We want the mean nearest-neighbour distance of ZnCdHgS3 (P3m1) to be 2.422 Å, within 0.001 Å. The question is which shear strain between [1-100] and [11-20] gives this. Calculations with Stillinger-Weber in LAMMPS answer it. Only the following settings can be computed: 0, +2.25, +4.5 and +6.75 %.

The first run is at 0 %. It gives 2.431 Å. Since the first run sits at the end of the range and gives a value that is too high, only one direction is open. We try +2.25 %. This gives 2.427 Å. Fit a straight line to the last two points. The target falls at about +5.1 %. So the next run is at +4.5 %. It gives 2.422 Å. This value is close enough to the target of 2.422 Å. The search stops here.